Matching a target band gap within crystals that contain barium

Using PBE+U in SIESTA 5.4.2, we calculate the band gap of 14 crystals that contain barium one by one until one comes within 0.10 eV of 2.79 eV.

We start from the mean nearest-neighbour distance of the candidates, which earlier calculations have already provided.

```
candidate,mean nearest-neighbour distance (Å)
BaSrHfTiO6 (Pmmm),2.19
BaSrTi2O6 (Fm-3m),2.17
BaTiO3 (Amm2),2.13
Ba6HfTiO10 (I-42m),2.27
Ba3TiO5 (I4/mcm),2.25
BaZr2PbO6 (Pmm2),2.21
Ba2TiSnO6 (Amm2),2.18
BaSrTiSnO6 (I-4),2.16
BaSrZrTiO6 (Pmmm),2.20
BaTi2PbO6 (Pmm2),2.11
Ba2TiPbO6 (Amm2),2.17
Ba2TiPbO6 (P4mm),2.17
BaSrZr2O6 (Amm2),2.23
Ba3Ti2SnO9 (P4/mmm),2.19
```

Earlier results for crystals that contain barium show that those with a larger mean nearest-neighbour distance mostly have a larger band gap. We use that to pick the next candidate.

We start with Ba3Ti2SnO9, which gives 1.71 eV. That is too low. The next candidate, Ba3TiO5, has a larger mean nearest-neighbour distance (2.25 Å) and gives 2.66 eV. A straight line through the last two results puts the target at a mean nearest-neighbour distance of about 2.26 Å. Of the candidates left, Ba6HfTiO10 comes nearest (2.27 Å), and it gives 2.76 eV. This is close enough to the target of 2.79 eV, so the search ends with this crystal after three runs.